Search over pressure for a chosen lattice parameter a in CaZn2P2 (P-3m1)

This section records a search for the pressure that brings the lattice parameter a of CaZn2P2 (P-3m1) to 3.86 Å, with a tolerance of 0.01 Å. All runs use PBEsol in GPAW 26.7.0. Calculations are available only at the following settings: 0, 5, 10 and 20 GPa.

The first setting tried is 5 GPa, and the value there is 3.92 Å. As the result to date is too high, and because pressure usually shortens the lattice parameters, the search moves to 10 GPa. This gives 3.86 Å. This value is acceptable, being within the tolerance, and the search concludes with two runs in all.